We search for the strain along [001] under uniaxial stress that brings the volume per atom of Nb2AsP (Imm2) to 17.029 Å³ within 0.009 Å³, using PBE in CP2K. Runs are available at -0.75, 0, +0.75 and +1.5 % and at no other setting.

At +0.75 %, the first calculation yields 17.088 Å³. It is known that stretching a crystal usually gives it more volume. As the present result is too high, the search continues with 0 % and finds 17.028 Å³. This is within the tolerance, so the search ends.